This search determines the strain along [001] under uniaxial stress that gives BaO2 (I4/mmm) a band gap of 3.721 eV within 0.006 eV. Each run is an HSE06 calculation in VASP. No runs can be made at settings other than -3, -2, -1 and 0 %.

The initial run is at 0 %. It gives 3.797 eV. The first run used the setting at one end of the range. Its value was too high. Only settings on one side are left, so -2 % is next. It gives 3.723 eV. The result lies close enough to the target of 3.721 eV, so no further run is needed.